Finding the strain along [1-100] under uniaxial stress that gives SiC (P6_3mc) a set transverse strain

We want to find the strain along [1-100] under uniaxial stress at which the transverse strain of SiC (P6_3mc) reaches 0.130 %, within 0.020 %. We answer this with calculations using PET-OMAD-S in UPET. Only the following settings are possible for the runs: -1.6, -0.8, +0.8 and +1.6 %.

We start at -1.6 %. The result is 0.257 %. The value so far is too high. We know that a crystal that is stretched in one direction usually shrinks across it. So the next run used +0.8 %. It gave -0.120 %.

A straight line through the last two runs reaches the target at about -0.79 %. The nearest setting we can use is -0.8 %. It gives 0.124 %. This is within the tolerance of the target, so the search ends.